# Screening films that contain barium for a specified electron affinity

The target is an electron affinity of 3.22 eV, within 0.10 eV, among 14 films that contain barium. Calculations with PBEsol in VASP were done for one candidate at a time. The band gap of each candidate is already known from earlier calculations and is listed in the table below.

| candidate | crystal structure | film | band gap (eV) |
|---|---|---|---|
| BaTiSe3(11-20) | P3m1 | 9.0 Å | 0.80 |
| Ba2MgSO6(110) | Fm-3m | 11.0 Å | 1.25 |
| BaWO4(110) | I4_1/amd | 5.7 Å | 4.65 |
| BaZn2As2(101) | I4/mmm | 11.7 Å | 0.34 |
| Ba2ZnO3(001) | C2/c | 6.2 Å | 2.20 |
| Ba2CuP2S2O6(001) | – | 13 Å, S at the surface | 0.18 |
| BaSnPbO4(001) | – | 13 Å, Pb at the surface | 2.34 |
| Ba3BrCl5(10-10) | – | 14 Å, Br at the surface | 4.37 |
| BaSbBr(010) | Fdd2 | 5.1 Å | 0.92 |
| Ba2YNbO6(110) | Fm-3m | 8.9 Å | 2.36 |
| BaSrCl4(101) | P4/mmm | 4.1 Å | 4.98 |
| BaCl2(001) | Pnma | 18.7 Å | 5.02 |
| BaLaHfBiO6(001) | – | 9 Å, Bi at the surface | 2.82 |
| BaSrO4(100) | Pmn2_1 | 5.1 Å | 2.45 |

In earlier results for films that contain barium, the band gap and the electron affinity mostly move in opposite directions, with a larger band gap going with a smaller electron affinity, and this guided the choice. The calculation for BaLaHfBiO6(001), the first candidate, gives 2.46 eV. Since the result is too low, I moved to Ba2ZnO3(001), whose band gap is smaller at 2.20 eV, and this gives 1.88 eV. Ba2ZnO3(001) gives a result further from the target, which goes against the rule of thumb and shows that the band gap is not all that counts. The search continues below. Since the result is too low, I moved to BaZn2As2(101), whose band gap is smaller at 0.34 eV, and this gives 4.11 eV. A linear estimate based on the last two results suggests a band gap of about 1.08 eV. Of the remaining crystals, BaSbBr(010) (0.92 eV) lies nearest to this, and its result is 2.73 eV. Based on a straight line through the last two results, the band gap needed is about 0.71 eV. The closest remaining candidate is BaTiSe3(11-20) (0.80 eV), giving 3.16 eV. As this falls within the tolerance, this crystal is the one sought, and no further crystals were examined.